### HfTiNb2N4 (P2/m) and strain along [001] under uniaxial stress: a step-by-step search for a wanted transverse strain

Our question is at what strain along [001] under uniaxial stress the transverse strain of HfTiNb2N4 (P2/m) reaches 0.28 %, allowing a tolerance of 0.03 %. To answer it, we run calculations with LAK in VASP. Only -1, -0.5, +0.5 and +1 % are available as settings for the runs, and any answer must be chosen from among them.

We begin with a first run at +1 %, which gives -0.28 %. Since the result so far is too low and since a crystal that is stretched in one direction usually shrinks across it, the sensible next step is +0.5 %. Running it gives -0.14 %. If we draw a straight line through the two most recent results, it meets the target near -1.00 %. We therefore run at -1 %, the closest available setting, and get 0.28 %. That result is close enough to the target, 0.28 %, and the search ends after three runs.

Before moving on, let us collect the runs we have just described in one table, keeping the order in which they were done.

```
strain (%)  transverse strain (%)
1                           -0.28
0.5                         -0.14
-1                           0.28
```